A crystal is sought among 9 elemental crystals whose elastic constant C12 lies within 7.0 GPa of 188.0 GPa. The candidates are calculated in turn with PBEsol, run in VASP 6.6.1.

For each candidate, the table lists the mean nearest-neighbour distance obtained in earlier calculations.

| candidate | mean nearest-neighbour distance (Å) |
|---|---|
| Ir (hcp) | 2.707 |
| Tl (bcc) | 3.335 |
| Ca (P6_3/mmc) | 3.848 |
| S (P3_221) | 2.069 |
| Sn (P6_3/mmc) | 2.826 |
| Ag (bcc) | 2.792 |
| K (bcc) | 4.516 |
| K (hcp) | 4.608 |
| Ca (I4/mmm) | 3.748 |

For elemental crystals, earlier results suggest that a larger mean nearest-neighbour distance usually comes with a lower elastic constant C12, so the choice follows that trend. The search begins with K (bcc), and the result is 3.5 GPa. The value is too low. Moving to a smaller mean nearest-neighbour distance, we calculate Ir, whose mean nearest-neighbour distance is 2.707 Å, and obtain 230.9 GPa. From a linear estimate, the target corresponds to a mean nearest-neighbour distance of roughly 3.048 Å. We therefore calculate Sn, whose mean nearest-neighbour distance of 2.826 Å is nearest to this, and obtain 29.5 GPa. The result is below the target. The next candidate should have a smaller mean nearest-neighbour distance, and Ag (mean nearest-neighbour distance 2.792 Å) gives 119.4 GPa. The search ends here without a result. According to the results so far and the rule that guided the search, the mean nearest-neighbour distance of the wanted crystal should lie in the interval from 2.707 Å to 2.792 Å. No untried candidate has a mean nearest-neighbour distance in that interval. The closest value, 230.9 GPa, belongs to Ir.